At what pressure does the volume per atom of Ta3VO10 (Pm) reach 12.158 Å³, within 0.050 Å³? Calculations with WC in SIESTA answer this. We may pick from 0, 3, 6 and 9 GPa. No other setting can be run.

We start at 0 GPa. The result is 13.161 Å³.
Here the result is too high. It is known that pressure lowers the volume per atom. Following this, we try 3 GPa. It yields 12.793 Å³.
Next comes a linear estimate. The last two runs point to about 8.2 GPa. At 9 GPa, the closest setting, the result is 12.144 Å³.
This is within the tolerance. The search ends.

Here are the runs, in the order in which they were carried out.

| pressure (GPa) | volume per atom (Å³) |
|---|---|
| 0 | 13.161 |
| 3 | 12.793 |
| 9 | 12.144 |